## Tuning the lattice parameter c of BaSrCd4As4 (P-3m1) by pressure

The aim is to find the pressure at which the lattice parameter c of BaSrCd4As4 (P-3m1) reaches 14.981 Å, within 0.010 Å. This is determined with r2SCAN calculations in VASP. Runs are available at 0, 0.5, 1 and 2 GPa and at no intermediate or further settings.

The first calculation is done at 0.5 GPa and gives 15.139 Å. It is known that pressure usually shortens the lattice parameters. With the current value too high, this points to 1 GPa as the next setting. The run gave 15.085 Å.

A linear estimate from the last two results gives about 1.96 GPa. The closest setting that can be used is 2 GPa, and it gives 14.982 Å. This meets the target within the tolerance. The search stops here, with three runs made in total.